We searched for the thickness of a film with (100) faces that brought the ionisation energy of SiO2 (rutile) to 9.159 eV, within 0.006 eV, using r2SCAN+D3(BJ) calculations in VASP 6.6.1. The calculations started from crystal structures that had been relaxed with PBE. Only the settings 6.4, 8.5, 10.6 and 12.7 Å were accessible to the calculations.

We started at 12.7 Å, which gave 9.040 eV.

The first result, obtained at the end of the available range, was too low. Only one direction was left to search, and 8.5 Å was tried next. It gave 9.125 eV.

Since the last step had not gone far enough, the next run was at 6.4 Å. The result was 9.156 eV.

The value fell within the tolerance around the target of 9.159 eV, which ended the search.

The following table records every run, in the sequence in which it was done.

```
thickness (Å)  ionisation energy (eV)
12.7                            9.040
8.5                             9.125
6.4                             9.156
```